**Identification of a crystal with a specified band gap among crystals that contain phosphorus**

Among 13 crystals that contain phosphorus, a crystal with a band gap of 4.2 eV ± 0.2 eV is sought. Candidates are calculated one after another using Quantum ESPRESSO 7.5 at the RPBE level. All structures were relaxed beforehand with PBE, and these geometries were kept for the present calculations.

The mean atomic mass of each candidate is already known and is listed below.

```
candidate          mean atomic mass (u)
VWPC (R3m)                           69
TaNbAsP (Imm2)                       95
KInBP2HO9 (P-1)                      25
InPS4 (I-4)                          46
Al4AsP3 (P-43m)                      34
Al2AsP (P-4m2)                       40
In3SbAsP (Imm2)                      95
BaCd2P2 (P-3m1)                      85
Al5As3P2 (R3m)                       42
Al3Ga2P5 (I-4m2)                     38
TaNbP2 (P-6)                         84
Al2Ga5As5P2 (R3m)                    60
LaPO4 (Cmcm)                         39
```

Among crystals that contain phosphorus, a higher mean atomic mass has mostly been found together with a smaller band gap in earlier results, and the search is guided accordingly. TaNbP2 was calculated first and yielded 0.0 eV. Being below the target, the result points to a lower mean atomic mass. For Al4AsP3 (mean atomic mass 34 u), the calculation gave 1.4 eV. As the last result is too low, KInBP2HO9, with a lower mean atomic mass (25 u), was calculated next and gave 4.2 eV. The target is met by KInBP2HO9, at 4.2 eV. The search required three runs.